### Target surface energy within films with (110) faces

This search goes through 10 films with (110) faces, one at a time, until one shows a surface energy of 1.996 J/m² within 0.070 J/m². Method: PBEsol in VASP. Known mean nearest-neighbour distance of the candidates, taken from earlier calculations:

| candidate | crystal structure | film | mean nearest-neighbour distance (Å) |
|---|---|---|---|
| NiCu(110) | P4/mmm | 3.5 Å | 2.388 |
| MgZrInRu(110) | P4mm | 9.3 Å | 2.731 |
| Fe2Ni3Pt(110) | P4/mmm | 5.4 Å | 2.436 |
| BN(110) | zinc blende | 6.4 Å | 1.506 |
| W6C5(110) | C2/m | 4.4 Å | 2.018 |
| Fe4Co(110) | I4/m | 4.4 Å | 2.382 |
| TiAg2Au(110) | P4/mmm | 7.1 Å | 2.770 |
| Co2CuPt(110) | Pmmm | 4.2 Å | 2.450 |
| MnCo(110) | CsCl type | 7.9 Å | 2.365 |
| YCdPt(110) | I4mm | 5.2 Å | 2.770 |

Guide for the choice: in earlier results for films with (110) faces, mean nearest-neighbour distance and surface energy mostly move in opposite directions, a larger mean nearest-neighbour distance with a lower surface energy.

A first calculation for YCdPt(110) gives 0.975 J/m². Since the value is too low, MnCo(110) is tried next for its smaller mean nearest-neighbour distance of 2.365 Å. It gives 2.750 J/m². A linear estimate from the last two results points to a mean nearest-neighbour distance near 2.537 Å. The closest remaining candidate is Co2CuPt(110), at 2.450 Å, which gives 1.966 J/m². Found after three runs: this crystal is within the tolerance of the target value.